We search 13 crystals that contain tungsten for a formation energy of -0.302 eV/atom within 0.040 eV/atom, running rSCAN in VASP 6.6.1 for one candidate after another. The table lists the volume per atom of each candidate, taken from earlier calculations.

```
candidate  structure  volume per atom (Å³)
WC           WC type                  10.4
Hf2W3N5        P-6m2                  10.7
WSiGe           I4mm                  14.2
WMoSbAsP2         Cm                  17.0
AgW3            R-3m                  15.9
PtWGe          P-62m                  15.3
TaW2N3           R32                  10.3
HfWN2          P-6m2                  10.8
W3Mo2N5        P-6m2                  10.1
Ta2WMo       Heusler                  16.7
Ta2IrW       Heusler                  16.4
TiW2          I4/mmm                  15.8
NbWCN           P3m1                  10.8
```

For crystals that contain tungsten, earlier results link a larger volume per atom to a higher formation energy in most cases. This trend guides which candidate is tried next.

We start with AgW3. Its formation energy comes out as 0.518 eV/atom.

Too high. The next candidate, W3Mo2N5, has a smaller volume per atom of 10.1 Å³ and gives -0.329 eV/atom.

After two runs, W3Mo2N5 reaches -0.329 eV/atom and so matches -0.302 eV/atom.